Reaching a target lattice parameter c in TaPbSe2 (P-6m2) by varying the pressure

The task is to find the pressure that brings the lattice parameter c of TaPbSe2 (P-6m2) to 9.297 Å, within 0.007 Å. Each run is an r2SCAN calculation in VASP 6.6.1. Only the settings 0, 1, 2, 3 and 4 GPa are open to us.

We begin at 4 GPa. The result is 9.269 Å.
At this point the value is too low. A known fact helps here: pressure usually shortens the lattice parameters. It points the search toward 2 GPa. The value for 2 GPa is 9.336 Å.
By a linear estimate, the target lies at about 3.2 GPa. The nearest setting available is 3 GPa, which yields 9.301 Å.
This falls within the tolerance. No further runs are needed.